## Searching crystals that contain sodium for a target elastic constant C11

Which of 8 crystals that contain sodium has an elastic constant C11 of 94.24 GPa, within 10.00 GPa? The elastic constant C11 is calculated for one candidate at a time with PBEsol in the unnamed plane-wave code.

The table below gives the volume per atom of each candidate, taken from earlier calculations.

```
candidate           volume per atom (Å³)
NaLaZr2O6 (P4/mmm)                13.733
Na3AgO2 (R-3m)                    19.481
NaAsSe2 (R-3m)                    22.621
NaBiSe2 (R-3m)                    26.375
K2Na3F5 (I4/mmm)                  15.278
NaGaTe2 (I4/mcm)                  27.657
NaLaSn2O6 (P4/mmm)                13.185
NaSbSe2 (R-3m)                    25.333
```

Earlier results on crystals that contain sodium give a trend. Where the volume per atom is larger, the elastic constant C11 is mostly lower. The choice of candidate follows it. The search starts with NaLaZr2O6, whose elastic constant C11 is 310.36 GPa. That is too high. The next candidate has a larger volume per atom. It is NaSbSe2, at 25.333 Å³, and it gives 81.52 GPa. The result is below the target, so a crystal with a smaller volume per atom comes next. This is NaAsSe2, with 22.621 Å³. Its result is 95.80 GPa. This is the crystal that was sought. The search ends.